This search asks which of 10 crystals of space group Cm that contain sulfur reaches a formation energy of −1.2220 eV/atom, with a tolerance of 0.0400 eV/atom. The calculations use r2SCAN in GPAW and treat the candidates one by one. Earlier calculations have already provided the volume per atom for every candidate, as shown in the table below.

```
candidate    volume per atom (Å³)
Cd3HgSe2S2                   27.2
ZnCd3Se2S2                   25.4
TiCu4GeS6                    18.5
CaMg2CdS4                    25.4
Mg2ZnCdSeS3                  23.3
Cd6Te4SeS                    32.1
KPH2SO3                      14.3
Mg4TeSeS2                    26.1
MnCdS2                       23.4
Cd4TeSeS2                    28.4
```

For crystals of space group Cm that contain sulfur, earlier results suggest that a larger volume per atom usually goes together with a higher formation energy. This gives us a useful hint about which candidate to try next.

For Cd4TeSeS2, the first candidate, the result is −0.7115 eV/atom. To bring the value down toward the target, we pick a crystal with a smaller volume per atom, namely Mg2ZnCdSeS3 with 23.3 Å³. It yields −1.2353 eV/atom. Since this result falls within the tolerance, we have found the crystal that matches −1.2220 eV/atom, after two runs.